Screening of crystals of space group C2/m that contain oxygen for a target band gap

Among 9 crystals of space group C2/m that contain oxygen, a crystal with a band gap of 0.50 eV, within 0.10 eV, is sought. Candidates are calculated one after the other with PBE+D3(BJ) in GPAW. The following table lists the volume per atom of the candidates, taken from earlier calculations.

| candidate | volume per atom (Å³) |
|---|---|
| Li3Al2GaO6 | 8.420 |
| Y4TeSeO4 | 17.983 |
| P2TeO8 | 12.836 |
| Mn5SbO12 | 11.345 |
| NiPtO4 | 11.194 |
| MnCo2O6 | 10.355 |
| Sb4TeSeO4 | 17.555 |
| Li3GaIn2O6 | 10.295 |
| MgCdH4O4 | 8.966 |

The selection is guided by a trend seen in earlier results for crystals of space group C2/m that contain oxygen: where the volume per atom is larger, the band gap is mostly smaller.

A first calculation was made for Mn5SbO12, giving 0.00 eV.

To bring the result up, a candidate with a smaller volume per atom is needed. The next calculation is for Li3GaIn2O6, with a volume per atom of 10.295 Å³, and gives 2.68 eV.

According to a straight line through the last two results, a volume per atom of about 11.149 Å³ is needed. The nearest remaining candidate, NiPtO4 (11.194 Å³), gave 0.47 eV.

This is the crystal that was looked for, and no further candidates are examined. In total, three runs were required.